I looked for a longitudinal speed of sound of 4.72 km/s, within 0.05 km/s, among 13 crystals of three elements. Each candidate was calculated in turn, using EAM in LAMMPS.

Here are the candidates with their known mean atomic masses:

```
candidate	mean atomic mass (u)
Ta8NiPt3 (P422)	174
Ti2CuAg (P3m1)	67
Fe3Pd4Pt (P4/mmm)	99
Fe3Co2Ni7 (Pmm2)	58
Fe2CoNi2 (Imm2)	58
CoNiCu2 (Imm2)	61
Co2NiCu2 (Immm)	61
Ta2WMo2 (C2/m)	148
FeCoPt2 (I-4m2)	126
NiPdPt2 (Pmmm)	139
Co2Cu2Pt (R3m)	88
TiCu6W (Pmm2)	77
CoCu2Ag (P2/m)	73
```

Among crystals of three elements, a higher mean atomic mass mostly goes with a lower longitudinal speed of sound. That guides the choice here. First up was TiCu6W. The result was 3.95 km/s. Too low. Next was Fe3Co2Ni7, with a lower mean atomic mass of 58 u. The result was 5.34 km/s. Drawing a straight line through the last two points gives a mean atomic mass of roughly 66 u. Ti2CuAg, at 67 u, is the nearest one left. It gave 4.73 km/s. That matches 4.72 km/s within the tolerance. This is the one. It took three runs.